Using PET-OMAD-S in UPET, we calculate the formation energy of one candidate at a time, looking among 11 crystals that contain silicon for one that gives -1.43 eV/atom within 0.03 eV/atom.

Before we start, it helps to look at the volume per atom of each candidate, which is known from earlier calculations.

| candidate | volume per atom (Å³) |
|---|---|
| ZrWSi (Ima2) | 16.321 |
| TaPtSi2 (Pmn2_1) | 14.486 |
| HfV4Si3 (I4/mcm) | 13.793 |
| Si3Ge5 (Cm) | 21.596 |
| ZrTaSiC (R3m) | 14.672 |
| Si3Ge5Sn2 (R3m) | 23.987 |
| MgSiGeSnN4 (Cm) | 12.591 |
| Si8GeSn3 (C2) | 23.424 |
| TiMo2Si6 (C222) | 13.374 |
| Si3Sn2Pb3 (P3m1) | 28.648 |
| Zr5SiN8 (R-3m) | 12.487 |

A useful pattern from earlier results: among crystals that contain silicon, a larger volume per atom mostly comes with a higher formation energy. We will use this as a guide.

First up is Si8GeSn3, for which we obtain 0.11 eV/atom. Too high. The next candidate should have a smaller volume per atom, so we take Zr5SiN8, at 12.487 Å³, and get -1.42 eV/atom. This is within the tolerance of the target, so this crystal is the one we were looking for.